Goal: find the biaxial strain in its plane that brings the ionisation energy of GeS2 (single layer) to 5.66 eV within 0.01 eV, using PBEsol calculations in VASP. I can run the calculation at -0.8, 0, +0.8 and +1.6 % and at no other setting.

At 0 % the result is 5.59 eV. Too low. A single run gives no direction, so I added a run at -0.8 % and got 5.52 eV. The straight line through the last two results meets the target at about +0.80 %. At +0.8 %, the closest setting, the result is 5.66 eV. The result is within tolerance of the target, so no further runs are needed. Total: three runs.